**Selection of crystals of space group R3 that contain oxygen by elastic constant C33**

This entry searches 12 crystals of space group R3 that contain oxygen for an elastic constant C33 of 212 GPa, within 5 GPa. Each candidate is calculated in turn with MACE-MPA-0 in MACE. Below is the volume per atom for every candidate. These values were calculated earlier.

<table>
<tr><th>candidate</th><th>volume per atom (Å³)</th></tr>
<tr><td>MgTeO</td><td>17.8</td></tr>
<tr><td>LuScAlInO6</td><td>11.7</td></tr>
<tr><td>La4Y2O9</td><td>15.7</td></tr>
<tr><td>ZnSiBi2O6</td><td>12.0</td></tr>
<tr><td>TiMn2SnO6</td><td>11.9</td></tr>
<tr><td>Y3Sc2In3O12</td><td>13.5</td></tr>
<tr><td>LuSc3O6</td><td>12.3</td></tr>
<tr><td>KLiBi2O6</td><td>14.4</td></tr>
<tr><td>TiCoNiSnO6</td><td>11.1</td></tr>
<tr><td>AlFe2BiO6</td><td>11.5</td></tr>
<tr><td>NaTiSnBiO6</td><td>12.7</td></tr>
<tr><td>ZnCuPb2O6</td><td>12.5</td></tr>
</table>

Earlier data on crystals of space group R3 that contain oxygen link the volume per atom to the elastic constant C33. A larger volume per atom there mostly means a lower elastic constant C33. This directs the search.

First candidate: AlFe2BiO6, with an elastic constant C33 of 228 GPa.

Above the target. The search turns to ZnSiBi2O6, whose volume per atom is 12.0 Å³, a larger value. Its result is 135 GPa.

By a straight line through the last two results, the target lies at a volume per atom of about 11.6 Å³. Among those not yet calculated, LuScAlInO6 is closest, with 11.7 Å³. Its result is 241 GPa.

Too high. TiMn2SnO6 is chosen next for its larger volume per atom of 11.9 Å³. The result is 213 GPa.

The crystal meets the target. No further candidates are needed.